**Searching crystals with the cubic Laves structure for a crystal with a given maximum zone-centre phonon frequency without LO shift**

The task is to find which of 12 crystals with the cubic Laves structure has a maximum zone-centre phonon frequency without LO shift of 438.86 cm⁻¹, within 8.00 cm⁻¹. The maximum zone-centre phonon frequency without LO shift is calculated for one candidate at a time with r2SCAN in the unnamed plane-wave code. Earlier calculations provide the bulk modulus for the candidates as follows.

```json
[
  {"candidate": "SrAl2", "bulk modulus (GPa)": 51.58},
  {"candidate": "V2W", "bulk modulus (GPa)": 248.29},
  {"candidate": "NbZn2", "bulk modulus (GPa)": 156.22},
  {"candidate": "V2Mo", "bulk modulus (GPa)": 225.63},
  {"candidate": "HfZn2", "bulk modulus (GPa)": 122.44},
  {"candidate": "ThCo2", "bulk modulus (GPa)": 155.08},
  {"candidate": "TaNb2", "bulk modulus (GPa)": 189.76},
  {"candidate": "TiZn2", "bulk modulus (GPa)": 118.83},
  {"candidate": "LaAl2", "bulk modulus (GPa)": 70.52},
  {"candidate": "ThRu2", "bulk modulus (GPa)": 182.58},
  {"candidate": "BaAl2", "bulk modulus (GPa)": 43.78},
  {"candidate": "LuAl2", "bulk modulus (GPa)": 91.17}
]
```

Earlier results for crystals with the cubic Laves structure show that those with a higher bulk modulus mostly have a higher maximum zone-centre phonon frequency without LO shift. The search uses this to choose the next candidate.

1. First calculated is SrAl2. Its maximum zone-centre phonon frequency without LO shift comes out as 289.46 cm⁻¹.
2. To raise the result, the search moves to a higher bulk modulus, choosing ThRu2 (182.58 GPa). Its result is 240.66 cm⁻¹.
3. Against expectation, ThRu2 moves the result away from the target. Since bulk modulus does not account for everything, the search proceeds. Since the value is below the target, a crystal with a higher bulk modulus is chosen next. This is V2W, at 248.29 GPa, and it gives 458.11 cm⁻¹.
4. Linear estimate from the last two results: a bulk modulus of about 242.47 GPa. Nearest candidate left: V2Mo, with 225.63 GPa, giving 444.28 cm⁻¹.

The value meets the target 438.86 cm⁻¹ within the tolerance, so this crystal is the result of the search.